Among 11 crystals that contain indium, we search for one with a mean nearest-neighbour distance of 2.61 Å, within 0.02 Å, calculating each candidate in turn with PBE+D3(BJ) in VASP 6.6.1. The search can draw on the mean atomic mass, known for all candidates and listed below.

```
candidate     structure  mean atomic mass (u)
AlGaIn2TeSe3         Cm                 86.36
InS                 R3m                 73.44
In2SeS              P-1                 85.17
In2BiF           P4/nmm                114.40
InBi3Te3            R3m                160.65
In3Sb3Te5Se4         Cm                110.91
InCuTe2           P-4m2                108.39
AlIn2B3N6           P-6                 31.09
In2Bi2Te3          R-3m                147.20
GaInAs2           P-4m2                 83.60
InCuI4             P3m1                114.33
```

For crystals that contain indium, earlier results link the two properties: where the mean atomic mass is higher, the mean nearest-neighbour distance is mostly larger too. That pattern steers the search.

We begin with InS, which gives 2.53 Å.

To raise the value, we try GaInAs2, with a mean atomic mass of 83.60 u, which is higher. It returns 2.52 Å.

The result for GaInAs2 moves away from the target, against the rule of thumb, so the mean atomic mass is not all that counts. The search continues. Since the value lies below the target, we choose AlGaIn2TeSe3 for its higher mean atomic mass, 86.36 u. Its result is 2.59 Å.

With that, the search finds its crystal and ends.